The question here is which of 11 crystals that contain lead has a formation energy of -0.539 eV/atom, to within 0.070 eV/atom. I calculated the formation energy of the candidates one after another with PBEsol, using ABINIT.

I list below the mean atomic mass of each candidate, which is known in advance.

| candidate | mean atomic mass (u) |
|---|---|
| TiSnPb2O6 (R3m) | 68 |
| Ge3SnPb2 (I-4m2) | 125 |
| K2GePbO4 (C2) | 53 |
| Li2PbSb2O7 (I4/mmm) | 48 |
| Cd3PbSeS3 (P3m1) | 90 |
| TiSnPb2O6 (P4/mmm) | 68 |
| SnPbSe2 (R-3m) | 121 |
| NbAlPb2O6 (Amm2) | 63 |
| Be2PbP2 (P-3m1) | 57 |
| ZnPb2SeS2 (I-4m2) | 104 |
| CdPbSeS (Pmm2) | 108 |

Within crystals that contain lead, earlier calculations show that the formation energy mostly rises together with the mean atomic mass, such that a higher mean atomic mass means a higher formation energy. The search followed this trend.

The search opened with TiSnPb2O6 (R3m), which yielded -1.899 eV/atom.

The result lies below the target, which calls for a higher mean atomic mass. I took SnPbSe2, at 121 u, and its calculation gave -0.493 eV/atom.

This matches the target of -0.539 eV/atom within the tolerance, so the search ended here after two runs.